Elastic constant C11 of crystals that contain tin: screening for a target value

Which of 9 crystals that contain tin has an elastic constant C11 of 250.08 GPa, within 8.00 GPa? The elastic constant C11 is calculated with MACE-MPA-0 in MACE 0.3.16, one candidate at a time. For reference, the formation energy of each candidate, known from previous calculations, is tabulated here.

\begin{tabular}{lrr}
\hline
candidate & structure & formation energy (eV/atom) \\
\hline
BaSr2Sn3O9 & P-3m1 & -2.3351 \\
Cs4SnPb3Br12 & Im-3m & -1.4390 \\
SnPbBi2O6 & R-3 & -1.4308 \\
CdSnAs2 & I-42d & -0.1341 \\
Sr2ZrSnO6 & Fm-3m & -2.8696 \\
Ba4Zr3SnO12 & P4/mmm & -3.1191 \\
MgSnPbTe3 & P3m1 & -0.5123 \\
Ni3Ag3Sn2 & P4mm & -0.0326 \\
Sr3Ru2SnO9 & P4/mmm & -2.0252 \\
\hline
\end{tabular}

In earlier results for crystals that contain tin, the elastic constant C11 is mostly lower where the formation energy is higher. This was taken as a guide for the search among crystals that contain tin. Starting with MgSnPbTe3, an elastic constant C11 of 63.96 GPa is obtained. Since the result is too low, Sr2ZrSnO6 follows, its formation energy being lower at -2.8696 eV/atom. It gives 292.07 GPa. A straight line through the last two results puts the target at a formation energy of about -2.4357 eV/atom. Of those left, BaSr2Sn3O9 comes nearest (-2.3351 eV/atom) and gives 242.55 GPa. The crystal sought is therefore this one. No further candidates were examined.